The question is at which strain along [010] under uniaxial stress the volume per atom of Pd3P (Pnma) reaches 14.700 Å³, within 0.007 Å³. I answered it with r2SCAN calculations in VASP 6.6.1. Runs are only possible at -1.6, -0.8, 0, +0.8 and +1.6 %, so I'll stick to those.

My first run was at +1.6 %, which gives 14.774 Å³.
The current value is too high. I went to 0 % because stretching a crystal usually gives it more volume, and that run returned 14.697 Å³.
Since this is within the tolerance, I ended the search here.